The aim is to find the share of Au replaced by In at which Au (bcc) has a density of 6.890 g/cm³ to within 0.600 g/cm³, using r2SCAN in VASP 6.6.1. Only 0, 25, 50, 75 and 100 % can be used as settings for the runs.

The first run, at 25 %, gives 15.804 g/cm³. The value lies above the target, so a second point at 50 % was calculated to fix the direction. It gives 12.459 g/cm³. Linearly, the target should lie near 92 %. The closest setting available is 100 %, and it gives 7.118 g/cm³. This is close enough to 6.890 g/cm³, and the search ends after three runs.

The runs described above are listed below in the order in which they were carried out.

```
share replaced (%)  density (g/cm³)
25                           15.804
50                           12.459
100                           7.118
```